Setting the thickness of a film with (11-20) faces to hit a target net spin moment per atom for TiN (WC type)

I looked for the thickness of a film with (11-20) faces at which TiN (WC type) has a net spin moment per atom of 0.00 μB, within 0.01 μB. The runs used PBEsol in GPAW. Keep in mind that the settings are limited to 5.7, 7.2, 8.6 and 10.1 Å.

I started at 5.7 Å. That gave 0.18 μB. The first run used a setting at one end of the range, and its value was too high. So only settings on one side are left. Next I tried 7.2 Å. It gives 0.12 μB.

That went the right way, but not far enough. Next was 8.6 Å, further on. It gave 0.04 μB. The last step moved toward the target without reaching it. A run further along, at 10.1 Å, gave 0.01 μB. So 10.1 Å does it, with 0.01 μB. In total I needed four runs.